### Target change in volume per atom in selenium-doped crystals that contain oxygen: a candidate search

A change in volume per atom of 1.4 %, with a tolerance of 0.2 %, is to be found among 8 selenium-doped crystals that contain oxygen. Each candidate is calculated separately with PBE in VASP 6.6.1.

Values of distance to the site's neighbours known from earlier calculations are listed below for each candidate:

| candidate | crystal structure | defect | mean distance to neighbours (Å) |
|---|---|---|---|
| SiGe3N4O2 | P1 | Se-doped, cell of 30 atoms | 2.40 |
| Al2CO | Ima2 | Se-doped, cell of 32 atoms | 2.36 |
| Cu3AuSO | R3m | Se-doped, cell of 24 atoms | 2.29 |
| ZrSO | P2_13 | Se-doped, cell of 24 atoms | 2.98 |
| LuBi2ClO4 | P4/mmm | Se-doped, cell of 32 atoms | 3.62 |
| Si2N2O | Cmc2_1 | Se-doped, cell of 30 atoms | 2.35 |
| GdBrO | P4/nmm | Se-doped, cell of 24 atoms | 3.78 |
| NaLiCl2O8 | Amm2 | Se-doped, cell of 24 atoms | 1.67 |

Since earlier results for selenium-doped crystals that contain oxygen show that a smaller change in volume per atom is mostly found together with a larger distance to the site's neighbours, the candidates were chosen accordingly.

A first calculation for Se-doped NaLiCl2O8 yields 4.8 %. Too high a value is obtained, so the search moves to a larger distance to the site's neighbours. Se-doped ZrSO, at 2.98 Å, gives 0.9 %. As the result is below the target, Se-doped SiGe3N4O2 was chosen next for its smaller distance to the site's neighbours (2.40 Å). This gives 4.0 %. The search is concluded without a match. Based on the results so far and the selection rule used, the sought crystal should have a distance to the site's neighbours between 2.40 Å and 2.98 Å, but none of the untried candidates falls in that range. The closest result, 0.9 %, was obtained for Se-doped ZrSO.